**Finding the pressure at which PtS (P4_2/mmc) reaches a target lattice parameter a**

The aim is the pressure at which PtS (P4_2/mmc) has a lattice parameter a of 3.4685 Å, to within 0.0100 Å. Calculations use PW91 in SIESTA. Only the settings 0, 4, 8 and 16 GPa are available for calculation, and no values in between can be run.

The first run, at 0 GPa, gives 3.5244 Å. It is known that pressure usually shortens the lattice parameters. Because the current value is too high, the next run used 8 GPa and obtained 3.4161 Å. Drawing a straight line through the last two results puts the target near 4.1 GPa. The run at 4 GPa, the nearest setting, gives 3.4676 Å. This is within the tolerance. The search is complete after three runs.